Picking a candidate from crystals of two elements by band gap

This memo tracks a search through 12 crystals of two elements for a band gap of 4.362 eV, within 0.100 eV. Each candidate is run separately with r2SCAN+D3(BJ)-ATM in the unnamed code. For each candidate, the formation energy from earlier calculations is listed below.

```
candidate             formation energy (eV/atom)
LaCl3 (P6_3/m)                           -2.8576
SrGa2 (P6/mmm)                           -0.6100
In2O3 (Pbcn)                             -1.8483
SnO2 (Pbcn)                              -1.9008
Ag2Sn (antifluorite)                      0.1893
SnS2 (CdI2 type)                         -0.5877
GaS (zinc blende)                        -0.2392
Ta2Se5 (Cmmm)                            -0.4612
Ga4C3 (R-3m)                              0.4077
MgTe (rock salt)                         -0.9993
ThP (CsCl type)                          -1.3401
Ga2O3 (R3m)                              -2.0320
```

Earlier work on crystals of two elements gives a useful rule of thumb: higher formation energy, mostly smaller band gap. That is what steers the next pick. We start with SrGa2. Its band gap is 0.000 eV. Since the value is too low, we try LaCl3, which has a lower formation energy of -2.8576 eV/atom. Result: 4.395 eV. The search is done, since this crystal is the match. Total: two runs.